To find the biaxial strain in the (110) plane at which FeNi3 (Cu3Au type) has a volume per atom of 10.774 Å³, within 0.020 Å³, a series of PBEsol calculations was run in VASP 6.6.1. Only the settings 0, +0.8, +1.6 and +2.4 % were available for the runs.

The first run, at +2.4 %, gives 10.949 Å³.
At this point the result is too high. It is known that stretching a crystal usually gives it more volume. This points the search toward +0.8 %, where the value is 10.708 Å³.
From the last two runs, a linear estimate puts the target at about +1.24 %. The closest setting available is +1.6 %, and there the result is 10.826 Å³.
Both neighbouring settings, +0.8 % and +1.6 %, miss the tolerance, although the target of 10.774 Å³ lies between their results. The search therefore reports +1.6 % as the closest, with 10.826 Å³. Interpolating linearly between the two results gives an estimate of about +1.25 %.